## Finding the biaxial strain in the (111) plane that gives Si (diamond) its desired mean nearest-neighbour distance

At which biaxial strain in the (111) plane does the mean nearest-neighbour distance of Si (diamond) reach 2.326 Å, within 0.002 Å? Calculations with LDA in GPAW 26.7.0 are used to answer this question. Calculations are available only at the following settings: -2, -1, 0, +1 and +2 %.

At 0 %, the starting point, the calculation returns 2.341 Å.

It is well established that stretching a crystal usually moves its atoms apart. As the current result was too high, the setting -2 % was the sensible next choice, and it returned 2.311 Å.

A linear estimate from the two most recent results points to roughly -1.0 %. The closest setting that can be used is -1 %, and it yields 2.326 Å.

This meets the target within the tolerance, and three runs were needed in all.